## A search among crystals of space group Cm for a crystal with a given band gap

This protocol describes a search through 10 crystals of space group Cm for a band gap of 1.721 eV, within 0.070 eV. The candidates are calculated one by one with CP2K 2026.2 at the LDA level. Before these calculations, all structures were relaxed with r2SCAN. For every candidate, the mean atomic mass is known beforehand. It is given in the following table.

| candidate | mean atomic mass (u) |
|---|---|
| Cs4GeSnICl11 | 68.9 |
| MgHg7O8 | 97.3 |
| Al4As3P | 45.5 |
| AlGa2InAs4 | 72.6 |
| MgZn7O8 | 38.1 |
| AlGa3P2N2 | 40.8 |
| ScAl2B5As8 | 47.0 |
| In4Ag5Sn | 111.7 |
| MgVAsO6 | 27.4 |
| MgCd7O8 | 58.7 |

To guide the choice, we rely on a trend seen in earlier results for crystals of space group Cm: where the mean atomic mass is higher, the band gap is mostly smaller.

The first candidate is In4Ag5Sn. Its band gap comes out as 0.000 eV. The result is below the target. We therefore choose a candidate with a lower mean atomic mass, namely Al4As3P (45.5 u), and obtain 1.678 eV. That meets the target of 1.721 eV, so the search stops with this crystal.